**Finding the biaxial strain in the (001) plane that gives RbCl (rock salt) a chosen volume per atom**

At which biaxial strain in the (001) plane does the volume per atom of RbCl (rock salt) reach 33.2 Å³, within 0.2 Å³? Calculations with PBEsol in VASP 6.6.1 answer this. Calculations are available only at the following settings: -3, -1.5, 0, +1.5 and +3 %.

The search starts at 0 %, where the calculation gives 35.0 Å³. It helps here to recall that stretching a crystal usually gives it more volume. The value obtained so far is too high, so the next run uses −3 %, on the side this indicates, and yields 33.2 Å³. This is close enough to the target, and no further run is needed.